At which biaxial strain in the (0001) plane does the mean nearest-neighbour distance of GaGe2SbTe5 (P3m1) come to 2.9152 Å, within 0.0020 Å? We determine this with rev-vdW-DF2 in VASP 6.6.1. The available settings are -1.2, 0, +1.2 and +2.4 %, and no others.

The first run, at 0 %, gives 2.9281 Å. The value so far is too high. Since stretching a crystal usually moves its atoms apart, the next run moves to -1.2 %, which gives 2.9155 Å. The result meets the target within the tolerance, and the search stops after two runs.